Target for this search: a band gap of 1.8 eV, within 0.1 eV, among 8 sheets that contain copper. Candidates are calculated in turn with r2SCAN+D3(BJ) in the unnamed plane-wave code.

Earlier calculations already provide mean nearest-neighbour distance for all candidates, summarised in this table.

| candidate | form | mean nearest-neighbour distance (Å) |
|---|---|---|
| Ca2CuBr2O2 | 2 layers | 2.3751 |
| Cu2Bi2SeSO2 | 3 layers | 2.3279 |
| CuTe | 4 layers | 2.5830 |
| Cu2WS4 | 4 layers | 2.2506 |
| CuSnO2 | single layer | 1.9956 |
| CuCl2 | 4 layers | 2.2770 |
| Cu2SO4 | 3 layers | 1.5951 |
| Cu2WP2Cl2 | single layer | 2.2658 |

For sheets that contain copper, earlier results indicate that band gap mostly falls where mean nearest-neighbour distance is larger. The search uses this to pick candidates.

1. A first calculation on Ca2CuBr2O2 yields 0.0 eV.
2. Too low. Next is Cu2SO4, whose mean nearest-neighbour distance of 1.5951 Å is smaller, with a result of 1.8 eV.

With this result the crystal that was looked for has been found.